# Determination of the thickness of a film with (10-10) faces that sets the minimum direct gap of AlAs (wurtzite)

This search looks for the thickness of a film with (10-10) faces that gives AlAs (wurtzite) a minimum direct gap of 2.608 eV, allowing 0.050 eV. All runs are done in PySCF with PBE+D3(BJ). All calculations start from structures relaxed earlier with PBE. Runs are possible only at the following settings: 3.5, 7, 10.5 and 14 Å.

A first calculation at 10.5 Å gives 1.752 eV.

Below target. To find the direction, the next run is made at 14 Å, which gives 1.693 eV.

The direction was wrong. A run at 3.5 Å, on the opposite side, gives 2.599 eV.

This is within the tolerance of the target, and the search stops after three runs.

All runs are collected in the following table in chronological order.

```
thickness (Å)	minimum direct gap (eV)
10.5	1.752
14	1.693
3.5	2.599
```